## Search over share of Ir replaced by Co for a target volume per atom in IrMo (Pmma)

This search looks for the share of Ir replaced by Co that brings the volume per atom of IrMo (Pmma) to 13.52 Å³ within 0.10 Å³. All runs use r2SCAN in VASP. Runs are possible at 0, 37.5, 62.5, 75 and 100 % only, so the answer has to be one of these settings.

The first run, at 0 %, gives 14.79 Å³.

A value above the target came from the very first run, which used an extreme setting. Only the settings on the opposite side are left, and 62.5 % is tried next, giving 13.55 Å³.

That result lies close enough to 13.52 Å³, so no further run is needed.